To find the biaxial strain in the (001) plane at which Pb4SeS3 (Pmmm) has a volume per atom of 27.454 Å³ (within 0.060 Å³), I ran a series of PET-OMat-S calculations with UPET. We can run the calculation at -3.6, -2.4, -1.2 and 0 % and at no other setting.

At 0 %, the first result is 27.832 Å³.
Because stretching a crystal usually gives it more volume, a result that is too high points toward -1.2 %. Running that setting gives 27.436 Å³.
That falls within the tolerance, so no further runs are needed.
For exactly 27.454 Å³, the interpolation between runs points to roughly -1.15 %.